The aim was to find the pressure at which TaGeSnC (P3m1) attained a lattice parameter c of 22.72 Å within 0.01 Å. Calculations were performed with PBEsol in VASP. Only the settings 0, 2, 4 and 6 GPa were available for the calculations.

The starting point was 0 GPa, with a result of 22.77 Å. The value obtained so far was too high. Since pressure usually shortens the lattice parameters, the search moved to 4 GPa, which gave 22.68 Å.

Drawing a straight line through the last two points gave an estimate of about 2.2 GPa. The nearest available setting was 2 GPa, which gave 22.72 Å. With this value within the tolerance, the search ended.